How the mean nearest-neighbour distance of TiC (rock salt) depends on thickness of a film with (001) faces: status of the search

My target is a mean nearest-neighbour distance of 2.1157 Å for TiC (rock salt), with a tolerance of 0.0020 Å. I vary the thickness of a film with (001) faces and calculate each setting with PET-OMAD-S in UPET 0.3.1. I have set up calculations at 4.3, 8.6, 12.9 and 17.2 Å only. Settings between these values are not possible.

I started at 8.6 Å, which gives 2.1091 Å.
The value is below the target, and with a single point I cannot tell which way to move. I tried 17.2 Å next and got 2.1166 Å.
This is within the tolerance, so I stopped the search after two runs.